I want the in-plane stress of HfTiCN (P4/mmm) to come to 6.42 GPa, within 1.00 GPa, and I search for the biaxial strain in the (001) plane that achieves this with PBE calculations in CP2K 2026.2. You can choose among -2, -1, +1 and +2 %, since these are the settings at which runs can be done.

Starting at −2 %, I obtain −14.70 GPa. The current result is too low. I use the fact that more stretching needs more tensile stress to choose the side, and run −1 %. The result is −6.88 GPa.

By a straight line through the two most recent points, the target lies at about +0.7 %. At +1 %, the closest setting I can use, I get 6.02 GPa. That is within the tolerance, which ends the search.

All runs from this section appear in the table below, in the same order as I made them.

```
strain (%)  in-plane stress (GPa)
−2                         −14.70
−1                          −6.88
1                            6.02
```